This experiment searches 12 crystals of space group R-3m for a maximum zone-centre phonon frequency without LO shift of 222.29 cm⁻¹, allowing 20.00 cm⁻¹ either way. Each candidate is calculated separately with PET-OMat-S, using UPET 0.3.1.

Before the search starts, the bulk modulus of the candidates is already available from earlier calculations. The values are collected here.

| candidate | bulk modulus (GPa) |
|---|---|
| Zr4HfC2N3 | 230.3 |
| HfTaSi2 | 142.8 |
| FeW3 | 280.4 |
| CoCu4 | 151.5 |
| Al4NiPtRu2 | 186.5 |
| Y4Se3 | 65.3 |
| Al4NiRhRu2 | 186.5 |
| GeSn4Te5 | 39.7 |
| TiNbAl2Ru4 | 213.2 |
| Sn6SbAs3 | 34.0 |
| LuNbC2 | 208.0 |
| MgSnN2 | 149.0 |

For crystals of space group R-3m, earlier results suggest that the bulk modulus and the maximum zone-centre phonon frequency without LO shift mostly rise together. Candidates with a higher bulk modulus are therefore expected to have a higher maximum zone-centre phonon frequency without LO shift.

We start with Al4NiPtRu2. Its maximum zone-centre phonon frequency without LO shift comes out as 340.66 cm⁻¹. The result lies above the target, which points to a lower bulk modulus. The next candidate is MgSnN2, with 149.0 GPa, and it gives 566.14 cm⁻¹. With MgSnN2 the value moved away from the target, contrary to the rule of thumb. The bulk modulus evidently does not decide everything, and the search goes on. Because the last result exceeds the target, GeSn4Te5 is taken next for its lower bulk modulus of 39.7 GPa. Its result is 142.89 cm⁻¹. Assuming a linear relation through the last two results, the target corresponds to a bulk modulus of about 60.2 GPa. The remaining candidate closest to this is Y4Se3, with a bulk modulus of 65.3 GPa, and it yields 209.46 cm⁻¹. With this the search is complete. This crystal meets the target of 222.29 cm⁻¹ within the tolerance.